Finding the compressive stress along z that gives Mg2Ge (antifluorite) a chosen shortest interatomic distance

Task: find the compressive stress along z at which Mg2Ge (antifluorite) has a shortest interatomic distance of 2.780 Å, give or take 0.002 Å. Each run uses PBE in the unnamed plane-wave code. Runs are only possible at -5, -3, -1 and 0 GPa.

At −1 GPa, the starting point, the value is 2.787 Å.

That is too high. A second point is needed to see the trend. At 0 GPa the value is 2.780 Å. The result falls within the tolerance. No further runs are needed.